### Choosing the biaxial strain in the (100) plane for Al2CoNi (P4/mmm) to reach a set mean nearest-neighbour distance

For Al2CoNi (P4/mmm), the aim is a mean nearest-neighbour distance of 2.4490 Å within 0.0010 Å. The biaxial strain in the (100) plane is varied, and each setting is calculated with PET-OMAD-S in UPET 0.3.1. The available settings for this search are -1.2, 0, +1.2 and +2.4 %, so the answer has to be taken from these alone.

We begin at 0 %, which yields 2.4565 Å. Because stretching a crystal usually moves its atoms apart, a result that is too high tells us which side of the range to try next. We therefore choose −1.2 % and obtain 2.4486 Å. The result is close enough to the target of 2.4490 Å, and the search stops after two runs.